Finding the biaxial strain in the (100) plane that gives AlGa2InSb4 (P-4m2) a wanted volume per atom

Question: at what biaxial strain in the (100) plane is the volume per atom of AlGa2InSb4 (P-4m2) equal to 30.846 Å³, within 0.030 Å³? Method: PBE calculations with GPAW 26.7.0. The choice is limited to -1.5, -1, -0.5 and 0 %, the only settings at which runs can be made.

The first run, at 0 %, gives 31.478 Å³. Because stretching a crystal usually gives it more volume, a value that is too high points to -0.5 %. That run gives 31.280 Å³. A straight line through the last two runs reaches the target at about -1.60 %. The nearest available setting is -1.5 %, which gives 30.842 Å³. That is close enough to the target of 30.846 Å³, and we are done after three runs.